Among films with (110) faces: which crystal has the electron affinity we need

We have 8 films with (110) faces to choose from. We want one with an electron affinity of 1.126 eV, give or take 0.100 eV. Each candidate is calculated in turn with vdW-DF-C09 in SIESTA. The structures used here come from an earlier relaxation with PBEsol.

We already know the band gap of each candidate from earlier calculations:

```
candidate      crystal structure                    film  band gap (eV)
ScAuSn(110)         half-Heusler                   4.5 Å            0.4
Rb3I2Br(110)              P4/mmm                   6.0 Å            3.7
ZrHfO4(110)               I4_1/a                   5.4 Å            2.8
GaP(110)             zinc blende                   5.8 Å            0.3
Ga2PN(110)                     –   8 Å, N at the surface            0.1
Ga2AsP(110)                    –  8 Å, As at the surface            1.0
RbInS2(110)                I-42d                   7.8 Å            2.1
Sc3In2N5(110)             I4/mmm                   4.5 Å            0.6
```

Earlier results give us a rule of thumb for films with (110) faces. When the band gap is larger, the electron affinity is mostly smaller. This guides which candidate we try.

First up is ScAuSn(110), with an electron affinity of 3.585 eV. This is too high, so we go to a crystal with a larger band gap. That is ZrHfO4(110), with 2.8 eV. Its result is 2.419 eV. Too high. The next candidate should have a larger band gap. We choose Rb3I2Br(110), whose band gap is 3.7 eV, and get 1.082 eV. The search is over after three runs: this crystal is the one we were looking for.